## Biaxial strain in the (001) plane and the density of Ti5Nb2NiSi8 (Pm)

The biaxial strain in the (001) plane is sought at which the density of Ti5Nb2NiSi8 (Pm) comes to 5.07 g/cm³, to within 0.01 g/cm³. Runs use PBEsol with Quantum ESPRESSO. Calculations are available only at -1, 0, +1 and +2 %.

Starting at +1 %, the run gives 5.02 g/cm³.

The current result is too low, and stretching a crystal usually lowers its density. The search therefore moves to 0 %. This gives 5.07 g/cm³.

The result meets the target of 5.07 g/cm³ within the tolerance. The search is complete.